Take Sc2AlGaN4 (R3m). Which pressure gives it a lattice parameter a of 3.0598 Å, to within 0.0020 Å? We'll find out by running PET-OMat-S in UPET 0.3.1. The choices are 0, 3, 6 and 9 GPa. Those are the only settings we can run.

The first run is at 9 GPa, and it gives 3.0465 Å. The last value was too low. We know pressure usually shortens the lattice parameters. That tells us the side to search. 3 GPa is next, and it gives 3.0726 Å.

A linear estimate from the last two runs says about 5.9 GPa. Closest available is 6 GPa. It gives 3.0591 Å. Close enough to 3.0598 Å. We can stop.